Task: find which of 11 crystals that contain tin has a maximum zone-centre phonon frequency without LO shift of 641.99 cm⁻¹, within 30.00 cm⁻¹. The maximum zone-centre phonon frequency without LO shift is calculated for one candidate at a time with PBE in Quantum ESPRESSO.

The following mean nearest-neighbour distances come from earlier calculations on the candidates.

| candidate | mean nearest-neighbour distance (Å) |
|---|---|
| SnCO4 (I-4) | 1.500 |
| Ti2SnPbO6 (P4mm) | 1.974 |
| SnO2 (P3_221) | 1.969 |
| SnSiO4 (I-4) | 1.691 |
| SnSiO4 (C222_1) | 1.693 |
| PbSnS2 (Pmm2) | 2.861 |
| LiAg2Sn (Heusler) | 2.884 |
| SiGe2SnO8 (Pmmm) | 1.892 |
| GeSnN2 (R3m) | 1.969 |
| HfSnO4 (P-4m2) | 2.050 |
| SnS2 (Pa-3) | 2.617 |

Within crystals that contain tin, candidates with a larger mean nearest-neighbour distance have mostly shown a lower maximum zone-centre phonon frequency without LO shift in earlier results, which directs the selection. First, GeSnN2 is calculated. Its maximum zone-centre phonon frequency without LO shift is 759.13 cm⁻¹. To lower the result, HfSnO4 is tried, with a larger mean nearest-neighbour distance of 2.050 Å. It gives 662.66 cm⁻¹. This is the crystal being looked for. The search ends after two runs.